### Searching crystals that contain molybdenum for a chosen maximum zone-centre phonon frequency without LO shift

Here we look for a crystal with a maximum zone-centre phonon frequency without LO shift of 385 cm⁻¹, within 10 cm⁻¹, among 10 crystals that contain molybdenum. One candidate at a time is calculated with PET-OMat-S using UPET 0.3.1. The following table shows the mean atomic mass of each candidate, known in advance.

```
candidate  structure  mean atomic mass (u)
AgMo          P4/nmm                 101.9
HfMoN           P3m1                  96.1
CoNiMoSi3        R3m                  49.6
Co5Mo3           R32                  72.8
ScTaMo4        F-43m                 101.6
CrMo3N4        P-6m2                  49.5
HfMo2N3        P-3m1                  68.7
TaNbMo          P3m1                 123.3
TiMo3         P4/mmm                  83.9
Zr2TiMoN2       Amm2                  59.0
```

Here a trend helps: among crystals that contain molybdenum, a higher mean atomic mass mostly goes with a lower maximum zone-centre phonon frequency without LO shift, according to earlier results. This guides which candidate to try next.

1. The first candidate is AgMo, and its maximum zone-centre phonon frequency without LO shift comes out as 226 cm⁻¹.
2. That falls short, so the next candidate is HfMo2N3, with a lower mean atomic mass of 68.7 u. Its result is 583 cm⁻¹.
3. Next, we draw a straight line through the last two results. It meets the target near a mean atomic mass of 87.1 u, so we take TiMo3, the closest remaining candidate at 83.9 u, and get 288 cm⁻¹.
4. Using a straight line through the two latest results, the estimate is a mean atomic mass of about 78.9 u. Of the candidates left, Co5Mo3 (72.8 u) is closest, and its result is 309 cm⁻¹.

After four runs, it is time to take stock. The rule behind the search, together with the results we have, places the wanted mean atomic mass between 68.7 u and 72.8 u. No candidate that is still untried lies in that range. Of everything computed, Co5Mo3 came nearest, at 309 cm⁻¹.